Matching a set band gap among crystals of two elements

Among 10 crystals of two elements, the search looks for a band gap of 1.312 eV, within 0.200 eV. Each candidate is calculated in turn with rMGGAC in VASP 6.6.1. Structural relaxation used a different method, r2SCAN+D3(BJ). The candidates and their known mean atomic masses:

| candidate | structure | mean atomic mass (u) |
|---|---|---|
| As2Se3 | Pnma | 77 |
| BeS | NiAs type | 21 |
| MgTe | R-3m | 76 |
| BeS | wurtzite | 21 |
| GaTe | zinc blende | 99 |
| WO2 | R3m | 72 |
| Ga2S5 | C2/m | 43 |
| BeS | P-3m1 | 21 |
| MoO2 | R3m | 43 |
| As2S3 | Pnma | 49 |

The choice is guided by earlier results for crystals of two elements: where the mean atomic mass is higher, the band gap is mostly smaller. First: BeS (P-3m1), with a band gap of 4.460 eV. Too high, so next is As2Se3, with its higher mean atomic mass (77 u). It comes out at 1.328 eV. This crystal is the one looked for, found after two runs.